The question here is which of the 11 crystals that contain arsenic comes to a band gap of 1.35 eV, to within 0.08 eV. Calculations are done one candidate at a time, with HSE06+D4 in the unnamed plane-wave code. Geometry relaxation was done separately with r2SCAN, and the resulting structures were used as they stood. Each candidate's mean atomic mass, known in advance, is as follows.

| candidate | structure | mean atomic mass (u) |
|---|---|---|
| Al2Ga2As3P | Fmm2 | 56.1 |
| Ga3AsN2 | Cmc2_1 | 52.0 |
| In6Sb3AsP2 | Pmm2 | 99.3 |
| GaAs | wurtzite | 72.3 |
| AlGa3AsP3 | Cm | 50.5 |
| AlGa3Sb3As | Cm | 84.5 |
| Ga2AsN | Cm | 57.1 |
| AlGaAsP | I2_12_12_1 | 50.7 |
| Ga6As5N | P31m | 67.2 |
| Ga2SbAs | P3m1 | 84.0 |
| In6SbAs3P2 | Pm | 91.4 |

Earlier results for crystals that contain arsenic show that those with a higher mean atomic mass mostly have a smaller band gap, and this guided the choice of candidates.

1. First candidate: Ga6As5N, 0.53 eV.
2. As the result falls short of the target, the next candidate has a lower mean atomic mass. AlGaAsP (50.7 u) yields 2.14 eV.
3. On a linear estimate the target corresponds to a mean atomic mass of about 58.8 u. Among those left, Ga2AsN lies closest with 57.1 u. Its result is 1.31 eV.

The search ends with this crystal, whose result is within the tolerance.